Adjusting biaxial strain in the plane normal to [001] to reach a chosen volume per atom in PbO2 (rutile)

For PbO2 (rutile), the volume per atom depends on the biaxial strain in the plane normal to [001]. Runs with PBE in the unnamed code find the biaxial strain in the plane normal to [001] that gives 14.93 Å³, within 0.03 Å³. The available settings are 0, +0.6, +1.2, +1.8, +2.4 and +3 %. No other setting can be run.

Start at +1.2 %. The run gives 15.03 Å³. The value is too high. We know that stretching a crystal usually gives it more volume. So we move to +0.6 %. The result is 14.93 Å³. The result is close enough to the target. No further run is needed.